### Search over share of Cl replaced by F for a chosen transverse speed of sound of LiCl (rock salt)

At which share of Cl replaced by F does the transverse speed of sound of LiCl (rock salt) come to 3.29 km/s, within 0.06 km/s? Calculations with PBEsol in VASP answer this. Results are available for 0, 25, 50, 75 and 100 %, and nowhere in between.

The first run, at 50 %, gives 3.64 km/s.

At this point the value is too high. To find out which way to go, a run at 0 % is added, and it gives 3.32 km/s.

That result is close enough to 3.29 km/s, and the search stops after two runs.